Finding the strain along [11-20] under uniaxial stress that sets the density of AlGa3O6 (R3)

Question: at which strain along [11-20] under uniaxial stress does the density of AlGa3O6 (R3) reach 5.85 g/cm³, within 0.01 g/cm³? We answer this with PBEsol calculations in VASP. The list of possible settings is fixed: 0, +1.2, +2.4 and +3.6 %. Runs at other settings are not possible.

Run 1 is at +3.6 % and gives 5.76 g/cm³. The last result is too low. The relevant physics is that stretching a crystal usually lowers its density. +1.2 % lies on the side this suggests. Its result is 5.82 g/cm³. A linear estimate from the last two points puts the target near 0.0 %. We run 0 %, the closest setting. It gives 5.85 g/cm³. The result falls within the tolerance. The search is done, with three runs in total.

The table below lists every run described above, in the order it was made.

| strain (%) | density (g/cm³) |
|---|---|
| 3.6 | 5.76 |
| 1.2 | 5.82 |
| 0 | 5.85 |